The biaxial strain in the (010) plane is sought at which LaGaO3 (Imma) has a density of 7.11 g/cm³ within 0.01 g/cm³. Each run is a PET-MAD-S 1.6 calculation in UPET 0.3.1. Settings other than -0.75, 0, +0.75 and +1.5 % are not available.

A first run at -0.75 % yields 7.30 g/cm³. The value so far is too high. Since stretching a crystal usually lowers its density, the next setting is +0.75 %, which gives 7.18 g/cm³. A linear estimate from the last two runs puts the target near +1.62 %. The closest setting available is +1.5 %, which gives 7.12 g/cm³. The result is within the tolerance, so the search stops here, after three runs.